### Which of the point defects in crystals that contain scandium reaches a wanted maximum gap near the Fermi level

Here I try to find, out of 13 point defects in crystals that contain scandium, one whose maximum gap near the Fermi level is 1.503 eV within 0.100 eV. Each candidate is calculated separately with PBEsol in the unnamed code. I list below the distance to the site's neighbours of each candidate, as known from earlier calculations.

| candidate | crystal structure | defect | mean distance to neighbours (Å) |
|---|---|---|---|
| Sc2InN3 | P-3m1 | C-doped, cell of 24 atoms | 2.28 |
| MgSc2GeO6 | P2_1/c | N-doped, cell of 40 atoms | 2.11 |
| ScVO4 | I4_1/amd | S-doped, cell of 36 atoms | 2.04 |
| Sc2AlGaO6 | R3 | Si-doped, cell of 40 atoms | 1.84 |
| Y2ScGaN4 | R3m | Sr-doped, cell of 32 atoms | 2.48 |
| ScTaO4 | P2/c | Hf-doped, cell of 24 atoms | 2.08 |
| Sc4C3 | I-43d | Ag-doped, cell of 28 atoms | 2.25 |
| YScAlInO6 | R3 | Si-doped, cell of 40 atoms | 1.83 |
| Sc2O3 | C2/m | Cl-doped, cell of 30 atoms | 2.51 |
| Y6ScGaN8 | C2/m | 6.25% O | 2.43 |
| LaScO3 | Pnma | 25% Ti | 2.03 |
| ScInN2 | Cm | O-doped, cell of 36 atoms | 2.19 |
| ScGaCu2O4 | P-3m1 | Hg-doped, cell of 32 atoms | 2.27 |

Earlier results for point defects in crystals that contain scandium show that those with a larger distance to the site's neighbours mostly have a smaller maximum gap near the Fermi level. I used this to choose among the candidates.

C-doped Sc2InN3 comes first, and its maximum gap near the Fermi level is 0.681 eV. The result is too low. I move to a smaller distance to the site's neighbours and try O-doped ScInN2 (2.19 Å), which gives 1.543 eV. This is the crystal I was looking for.